The search concerned Mg3ZnO4 (R-3m): at which biaxial strain in the (0001) plane would its volume per atom be 9.160 Å³, within 0.020 Å³? It was carried out with rigid-ion Morse in LAMMPS. No settings other than -3, -2, -1 and 0 % could be used for the runs.

The first run, at 0 %, gave 9.406 Å³. The current result was too high. As stretching a crystal usually gives it more volume, the setting was moved to −2 %, where the value came out at 9.148 Å³.

This lay within the tolerance of the target, and the search ended there after two runs. By interpolation between the runs, exactly 9.160 Å³ corresponded to about −1.91 %.